The aim is to find the biaxial strain in the (001) plane at which the volume per atom of YBiSbBrO4 (I4/mmm) reaches 16.544 Å³, to within 0.020 Å³. This is answered with PBEsol calculations in SIESTA 5.4.2. The set of permitted settings is limited to -0.75, 0, +0.75 and +1.5 %, and any run must use one of these.

Run one is made at +1.5 % and gives 16.984 Å³. It is known that stretching a crystal usually gives it more volume. With the present value too high, the search therefore moves to 0 %, which returns 16.689 Å³. Fitting a straight line to the last two results puts the target at roughly -0.74 %. The closest setting that can be used is -0.75 %, and it gives 16.542 Å³. The result is within tolerance, which concludes the search.

A summary of the runs, in the order in which they were undertaken, is given in the following table.

\begin{tabular}{lr}
\hline
strain (\%) & volume per atom (Å³) \\
\hline
1.5 & 16.984 \\
0 & 16.689 \\
-0.75 & 16.542 \\
\hline
\end{tabular}